### Matching a required volume per atom among crystals of four elements

The task is to find, among 11 crystals of four elements, one with a volume per atom of 14.6 Å³ within 0.6 Å³. Candidates are calculated one by one with PET-OMAD-S in UPET. For each candidate, the mean atomic mass is already available:

| candidate | mean atomic mass (u) |
|---|---|
| ZnSnSbP (Cc) | 84.2 |
| VInHg2As4 (I-4) | 108.3 |
| YScAlN3 (I4mm) | 33.8 |
| Al3Ga2InN6 (Cm) | 34.9 |
| Na2InCuP2 (P-4m2) | 47.7 |
| MgZn5Te3S3 (P31m) | 69.2 |
| In3CuTe2S3 (P-62m) | 84.4 |
| BaCaCu2O4 (Amm2) | 46.1 |
| Al3Ga2Sb4As (Imm2) | 78.2 |
| Li2TaPO6 (P4/m) | 32.2 |
| Li2Nb3TeS6 (Amm2) | 51.0 |

For crystals of four elements, earlier results link a higher mean atomic mass to a larger volume per atom in most cases. The choice of the next candidate follows this trend.

1. The calculation for In3CuTe2S3 comes first and yields 32.9 Å³.
2. This is too high, so the next candidate has a lower mean atomic mass: Li2TaPO6, at 32.2 u. It gives 9.5 Å³.
3. Drawing a straight line through the last two results gives a mean atomic mass of about 43.6 u. BaCaCu2O4, with 46.1 u, lies nearest and yields 14.4 Å³.

Its result meets the target of 14.6 Å³ within the tolerance, and the search among the crystals ends.